At which shear strain between [001] and [010] does the mean nearest-neighbour distance of HfWO4 (Pc) reach 2.0260 Å, within 0.0006 Å? This is determined by calculations with PBEsol in VASP. The available settings are limited to 0, +2.25, +4.5 and +6.75 %.

The search begins at 0 %, which gives 2.0387 Å.
Since the first run, at the outermost setting, came out too high, the search is confined to the settings on one side of it. The next run, at +4.5 %, gave 2.0326 Å.
Not far enough yet. The next run is at +6.75 %: 2.0261 Å.
This meets the target of 2.0260 Å within the tolerance. No further runs were made.